At which pressure does the density of Lu2BiN (P4/nmm) come to 11.2 g/cm³, within 0.1 g/cm³? I answered this with calculations using r2SCAN in the unnamed code. Only 0, 2, 4 and 8 GPa can be used as settings.

I started at 0 GPa, which gives 10.9 g/cm³. I found the value to be too low. As pressure raises the density, the next setting to try was 4 GPa, and it gave 11.4 g/cm³. A straight line through the last two runs reaches the target at about 2.4 GPa. The nearest available setting is 2 GPa, which gives 11.2 g/cm³. This falls within the tolerance, which ends the search after three runs.